The lattice parameter c of KNbO3 (R3m) as a function of share of K replaced by Rb

For KNbO3 (R3m), which share of K replaced by Rb brings the lattice parameter c to 6.963 Å, give or take 0.007 Å? We find out by running PBEsol in VASP. Keep in mind that the runs are limited to 0, 33.3, 66.7 and 100 %.

The first run, at 100 %, gives 7.053 Å. We started at the edge of the range and landed too high. From here the search can only go one way, so we try 33.3 %. This gives 6.978 Å.

Right direction, too small a step. Going on to 0 % gives 6.945 Å. The results for the neighbouring settings 0 % and 33.3 % bracket 6.963 Å, but both fall outside the tolerance. The nearest is 33.3 %, at 6.978 Å. If we interpolate in a straight line, the target sits at about 18 %.